For Ni2PdPtSi4 (Pm), where does the mean nearest-neighbour distance hit 2.348 Å, to within 0.001 Å, as we vary the biaxial strain in the (001) plane? We find out with PBE in VASP 6.6.1. Now, runs can be done at -1.2, 0, +1.2 and +2.4 %, but not at any other setting.

Beginning at 0 %, the result is 2.342 Å.

What we have so far is too low. Physics helps here: stretching a crystal usually moves its atoms apart. Following that, the next setting is +2.4 %, and it gives 2.348 Å.

That result is within the tolerance, and the search ends.